The question was which share of S replaced by Se gave Na2S3 (Cmc2_1) a mean nearest-neighbour distance of 2.6842 Å, within 0.0100 Å. It was answered with calculations using PET-OMat-S+D3(BJ) in UPET. Runs were possible only at the following settings: 0, 16.7, 66.7, 83.3 and 100 %.

Starting at 0 %, the calculated value was 2.4068 Å. A value that was too low came from the first run, which had used the setting at the end of the range. The search therefore continued with 66.7 % on the only side left, and this run gave 2.5350 Å. Since the last step had not gone far enough, the next run went on to 100 %. It gave 2.6886 Å. This value was accepted as within the tolerance, which ended the search.